Effect of biaxial strain in the (100) plane on the band gap of MgHgF4 (Cmmm)

The search determines the biaxial strain in the (100) plane at which the band gap of MgHgF4 (Cmmm) reaches 4.147 eV to within 0.010 eV, using HSE06@PBE calculations in GPAW. The calculations use structures relaxed earlier with PBE. Values exist only at -1.6, -0.8, 0, +0.8 and +1.6 %, with no intermediate settings.

The search starts at +0.8 %, with 4.044 eV.

The result falls short of the target, and a single run fixes no direction, so a trial at 0 % is made, giving 4.092 eV.

A straight line through the last two runs reaches the target at about -0.92 %, and the nearest available setting, -0.8 %, gives 4.146 eV.

The result matches the target of 4.147 eV within the tolerance, so the search ends after three runs.

The table below gives every run in sequence.

| strain (%) | band gap (eV) |
|---|---|
| 0.8 | 4.044 |
| 0 | 4.092 |
| -0.8 | 4.146 |